**Adjustment of pressure to a target volume per atom in Al4As3N (Amm2)**

Calculations with r2SCAN, carried out in VASP, are used to find the pressure at which Al4As3N (Amm2) has a volume per atom of 18.0 Å³, to within 0.1 Å³. At settings other than 0, 2, 4, 6 and 8 GPa, no runs could be done.

Starting at 0 GPa, one obtains 19.2 Å³.

It is known that pressure lowers the volume per atom. With the current value too high, the search therefore moves to 2 GPa, where the result is 18.7 Å³.

A linear estimate from the last two results places the target near 4.8 GPa. The run is made at 4 GPa, the closest available setting, and yields 18.4 Å³.

A straight line through the last two runs reaches the target at about 6.7 GPa. The nearest available setting is 6 GPa, which gives 18.0 Å³.

The result therefore agrees with the target of 18.0 Å³ within the tolerance, and no further run is needed.